**Crystals of space group Fm-3m that contain hydrogen: finding a match for a target lattice parameter a**

Which of these 9 crystals of space group Fm-3m that contain hydrogen has a lattice parameter a of 7.117 Å, within 0.050 Å? We find out by calculating lattice parameter a for one candidate after another with PET-OMAD-S in UPET. What we do know up front is the mean atomic mass of every candidate:

| candidate | mean atomic mass (u) |
|---|---|
| Ba2OsH6 | 52.3 |
| Mg2OsH6 | 27.2 |
| Ba2RuH6 | 42.4 |
| InBiH6 | 41.2 |
| GaBiH6 | 35.6 |
| Sr2RuH6 | 31.4 |
| LaH3 | 35.5 |
| Sr2OsH6 | 41.3 |
| Na2LiAlH6 | 8.6 |

In crystals of space group Fm-3m that contain hydrogen, the trend from earlier results is that the lattice parameter a is mostly larger where the mean atomic mass is higher. We'll let that guide the choice.

We start with Ba2RuH6, and its lattice parameter a comes out at 7.951 Å. The value being too high, the search turns to Sr2RuH6, which has a lower mean atomic mass (31.4 u). Its calculated value is 7.518 Å. Too high. Next is Mg2OsH6, whose mean atomic mass is lower at 27.2 u, and it gives 6.616 Å. Think of it as a window on mean atomic mass, from 27.2 u up to 31.4 u. The results so far, together with the rule behind the search, say the crystal for 7.117 Å belongs in there. No candidate we still have untried is inside the window. Sr2RuH6 is the closest, with 7.518 Å.